Calculations with LDA in SIESTA are used to find the thickness of a hydrogen-capped film with (110) faces at which the ionisation energy of Si (diamond) equals 4.971 eV to within 0.020 eV. The available settings are limited to 3.8, 5.8, 7.7 and 9.6 Å, and no runs are possible in between.

Run 1 at 9.6 Å: 4.812 eV.
Setting 7.7 Å was chosen next. The first run, at the end of the available range, had given a value below the target, which leaves only settings on one side. The run with 7.7 Å gives 4.866 eV.
The value moved toward the target without reaching it. A run further on, at 5.8 Å, yields 4.973 eV.
This agrees with the target within tolerance, which ends the search.

The runs described above are listed below in the order in which they were carried out.

```
thickness (Å)  ionisation energy (eV)
9.6                             4.812
7.7                             4.866
5.8                             4.973
```